Among 8 crystals that contain scandium, one with a minimum direct gap of 2.035 eV is sought. The tolerance is 0.100 eV. Calculations use PBE in VASP 6.6.1 and cover one candidate per run. Input data: the formation energy of each candidate, from earlier calculations.

```
candidate,structure,formation energy (eV/atom)
ScAl3O6,R3,-3.103
LuScO3,R32,-3.493
LaYSc2O6,R32,-3.487
ScInO3,P3m1,-2.427
La2LuScO6,P4/mmm,-3.275
ScTaPb2S6,C2/m,-0.939
ScZn4InO7,P6_3/mmc,-1.824
KScZr2O6,Amm2,-3.056
```

Guide for the search: earlier results for crystals that contain scandium. In these, the minimum direct gap is mostly smaller where the formation energy is higher. KScZr2O6 is calculated first. It gives 3.665 eV. The last result is too high. A crystal with a higher formation energy is next. This is ScInO3, with a formation energy of -2.427 eV/atom. It gives 2.003 eV. The tolerance is met. This crystal is the result of the search.